Finding the biaxial strain in the (001) plane for a target density in ZrTi3Si3Ge (Pm)

At which biaxial strain in the (001) plane does the density of ZrTi3Si3Ge (Pm) come to 5.00 g/cm³, within 0.01 g/cm³? This is answered with calculations in SIESTA, using PBE. Runs can be carried out at -1.6, -0.8, 0, +0.8 and +1.6 % and at no other settings.

The search starts at 0 %. The result is 5.05 g/cm³.

At this point the value is too high. The relevant fact is that stretching a crystal usually lowers its density. This points to +0.8 % as the next setting. The run gives 5.00 g/cm³.

This is within the tolerance of the target. The search stops here.